At which pressure does the band gap of WMoS4 (P-6m2) reach 0.626 eV, within 0.020 eV? We answer this with PBE+D3(BJ) calculations in VASP. Runs can be performed at 0, 1.5, 3 and 6 GPa, but not at any intermediate setting.

We start at 0 GPa, which gives 0.816 eV. The first run used an end setting of the range and gave a value that is too high, so only settings on one side remain. We therefore continue with 1.5 GPa, which gives 0.714 eV. A straight line through the last two runs reaches the target at about 2.8 GPa. The nearest available setting, 3 GPa, gives 0.632 eV. This matches the target of 0.626 eV within the tolerance, so the search ends.